Finding the biaxial strain in the (0001) plane at which LuYO3 (P3m1) reaches the wanted mean nearest-neighbour distance

At which biaxial strain in the (0001) plane does the mean nearest-neighbour distance of LuYO3 (P3m1) come to 2.260 Å, within 0.002 Å? We answer this with PET-OMat-S calculations in UPET 0.3.1. Only the settings -1, 0, +1 and +2 % are available for runs.

The first run, at 0 %, gives 2.245 Å. So far the result is too low, and stretching a crystal usually moves its atoms apart. The search therefore moves to +2 %, giving 2.267 Å.

By a straight line through the last two points, the target lies near +1.4 %. At +1 %, the closest available, the result is 2.259 Å. That lies within tolerance of the target of 2.260 Å. The search ends after three runs.